# Searching crystals of space group P6/mmm for a wanted volume per atom

Here the search runs over crystals, not settings: 13 crystals of space group P6/mmm, each calculated in turn with PBE in VASP, until one has a volume per atom of 11.55 Å³ within 0.50 Å³. For guidance we use the mean atomic mass, which is known for all candidates:

```
candidate  mean atomic mass (u)
Mg2H3                      10.3
Al3BiO                     61.2
Sn5P2S2                    80.0
ScSi2                      33.7
Ca3Ru2Te                   75.0
GaCo                       64.3
TiBe3AlB4                  16.1
Rb2ZrH4                    38.0
Ru4Si3                     69.8
RuSi5                      40.2
ZrPb2O5                    73.2
W2Cl3                      94.8
Al3Si2B                    24.7
```

Earlier results show a rule for crystals of space group P6/mmm: if the mean atomic mass is higher, the volume per atom is mostly larger too. The choice follows this rule.

The calculation for Rb2ZrH4, the first candidate, gives 18.23 Å³.

This lies above the target. A crystal with a lower mean atomic mass comes next, namely TiBe3AlB4 (16.1 u), and the result is 15.35 Å³.

To come down, we choose Mg2H3, whose mean atomic mass is lower, at 10.3 u. Its result is 11.26 Å³.

That is close enough to the target of 11.55 Å³, so this crystal is the answer.